This search uses EV93 in VASP to find out at which pressure the minimum direct gap of AgCNO (Cmcm) comes to 2.104 eV, within 0.020 eV. Structure relaxation was done separately, with r2SCAN+D3(BJ), ahead of the calculations reported here. For this, the options are 0, 2, 4, 6 and 8 GPa, with nothing outside that list.

We start at 0 GPa, which gives 2.478 eV. Run one used an extreme setting, and its value was too high. That leaves settings on one side only, and 4 GPa comes next, giving 2.261 eV. Using a straight line through the two latest runs, the estimate is about 6.9 GPa. The nearest setting available is 6 GPa. Result: 2.238 eV.

Still not far enough, although the direction was right. At 8 GPa, the result is 2.094 eV. This result is within tolerance, and the search is done. An interpolation between the runs puts the exact value of 2.104 eV at about 7.86 GPa.